Selecting from films that contain iodine by band gap

Among 13 films that contain iodine, one with a band gap of 0.32 eV (tolerance 0.05 eV) is sought. The band gap is calculated candidate by candidate using PBEsol in the unnamed plane-wave code.

Each candidate's mean nearest-neighbour distance is already known from earlier work and is given in the table below.

```
candidate,crystal structure,film,mean nearest-neighbour distance (Å)
La2C3I(001),–,"13 Å, I at the surface",2.02
InTlI2(010),–,"12 Å, Tl at the surface",3.23
BaScIO2(100),Cmcm,9.1 Å,2.36
Cs3RbI2Br2(10-10),R-3m,4.5 Å,3.38
SrBiIO2(100),Cmcm,8.8 Å,2.44
AgIO4(001),I4_1/a,8.8 Å,1.90
InI(010),–,"12 Å, In at the surface",3.19
NaInI2(010),–,"12 Å, Na at the surface",3.17
VCr2As2I2(001),C2/m,18.4 Å,2.55
Cs2PtI2Br4(110),–,"8 Å, I at the surface",2.77
SrCaSbI(110),P4/mmm,16.5 Å,3.16
KInI2(010),–,"12 Å, K at the surface",3.34
PtI2(001),P2_1/c,6.8 Å,2.61
```

The choice is guided by earlier results for films that contain iodine: in these, the band gap is mostly larger where the mean nearest-neighbour distance is larger.

1. Starting with SrBiIO2(100), the result is 1.14 eV.
2. Since this lies above the target, the next candidate is AgIO4(001), with a smaller mean nearest-neighbour distance of 1.90 Å. It gives 0.00 eV.
3. The last two results, joined by a straight line, reach the target at a mean nearest-neighbour distance of approximately 2.05 Å. The next candidate is therefore La2C3I(001) (2.02 Å), giving 0.00 eV.
4. The value is below the target. The next candidate has a larger mean nearest-neighbour distance: BaScIO2(100), at 2.36 Å, which gives 0.32 eV.

The search is complete after four runs, as this is the crystal sought.